Target: a maximum zone-centre phonon frequency without LO shift of 161 cm⁻¹ for Sb2Te3 (R-3m), within 1 cm⁻¹. Variable: biaxial strain in the (0001) plane. Method: PBE+D3(BJ) in CP2K. Only the following settings are available: -1, 0, +1 and +2 %.

A first calculation at +1 % yields 164 cm⁻¹. This is too high. One run does not show the direction. A second run at +2 % gives 161 cm⁻¹. That meets the tolerance, and the search stops after two runs.